Finding the pressure that gives C (diamond) a target lattice parameter a

For C (diamond), I want the pressure that puts the lattice parameter a at 3.5235 Å, within 0.0020 Å. The runs use PET-OMAD-S in UPET. I can give results for 0, 3, 6, 9 and 12 GPa only, since these are the settings at which runs are possible.

I start at 0 GPa, which gives 3.5544 Å. So far the result is too high, and pressure usually shortens the lattice parameters. I therefore tried 3 GPa next and got 3.5461 Å.

From a straight line through the last two points, the target should lie at about 11.2 GPa. The closest setting I can use is 12 GPa, and it gives 3.5227 Å. This is within the tolerance, so I stopped after three runs.